### Screening crystals that contain yttrium for a target longitudinal speed of sound

One candidate at a time, the longitudinal speed of sound is calculated with SevenNet-l3i5 in SevenNet until one of 9 crystals that contain yttrium gives 7.57 km/s within 0.10 km/s.

Known mean nearest-neighbour distance per candidate, taken from previous calculations:

```
candidate	mean nearest-neighbour distance (Å)
YTi3O6 (R3)	2.0511
YSc2Ga2N5 (I-4m2)	2.0761
YInN2 (R-3m)	2.3901
YAlSi2O7 (C2)	1.7142
Y3BiSe2O4 (Amm2)	2.4512
YTaS4 (C2/c)	2.4352
YTiTa2O8 (C2)	1.9688
YSc2InN4 (I4/mmm)	2.3062
YSc2In2N5 (Cmmm)	2.2954
```

The choice of candidate relies on earlier results for crystals that contain yttrium, in which a larger mean nearest-neighbour distance mostly came with a lower longitudinal speed of sound.

Run 1: Y3BiSe2O4. Result 4.05 km/s. Being below the target, this result points to a crystal with a smaller mean nearest-neighbour distance. YAlSi2O7, whose mean nearest-neighbour distance is 1.7142 Å, gives 8.04 km/s. Since the value is above the target, YTiTa2O8 follows, with its larger mean nearest-neighbour distance of 1.9688 Å. It gives 4.99 km/s. Search ended without a match after three runs. From the results so far and the search rule, the wanted crystal should have a mean nearest-neighbour distance between 1.7142 Å and 1.9688 Å, but no untried candidate falls in that range. Closest result: YAlSi2O7, at 8.04 km/s.